## Selection by shear modulus among crystals that contain nitrogen

This section searches 9 crystals that contain nitrogen for one whose shear modulus is 204 GPa, within 5 GPa. Each candidate is calculated separately with LDA in VASP 6.6.1. The candidates and their formation energies, taken from earlier calculations, are as follows.

| candidate | structure | formation energy (eV/atom) |
|---|---|---|
| V4N3O | Pm-3m | -1.5456 |
| Ta2VN3 | P-6 | -1.4605 |
| V3Al3N8 | P-6 | -1.1473 |
| GaInN2 | P3m1 | -0.4254 |
| YScGa2N4 | P2/m | -1.1945 |
| Al2PN | P-4m2 | -0.8799 |
| YSc2InN4 | Pmm2 | -1.6364 |
| TaN | P-62m | -1.5662 |
| GaN | wurtzite | -0.8115 |

In selecting candidates, use was made of the observation that crystals that contain nitrogen with a higher formation energy mostly have a lower shear modulus, according to earlier results. The search begins with Ta2VN3, which gives 185 GPa. To raise the result, a candidate with a lower formation energy is selected: TaN (-1.5662 eV/atom), giving 201 GPa. As the result lies within the tolerance, the search ended with this crystal.